The aim is to find the strain along [010] under uniaxial stress that brings the mean nearest-neighbour distance of Hf5W3Si6Ge2 (Pmm2) to 2.607 Å, within 0.002 Å. Each run is a PET-OMAD-S calculation in UPET. For reference, the available settings are -2.4, -1.2, 0, +1.2 and +2.4 %, and no others.

At 0 %, the first calculation yields 2.621 Å. So far the result is too high, and stretching a crystal usually moves its atoms apart. The search therefore continues with -1.2 %, and the value becomes 2.615 Å. From the last two runs, a linear estimate gives roughly -2.8 %. The next run is at -2.4 %, the nearest available setting, with a result of 2.607 Å. The value is now close enough to 2.607 Å, and the search ends after three runs.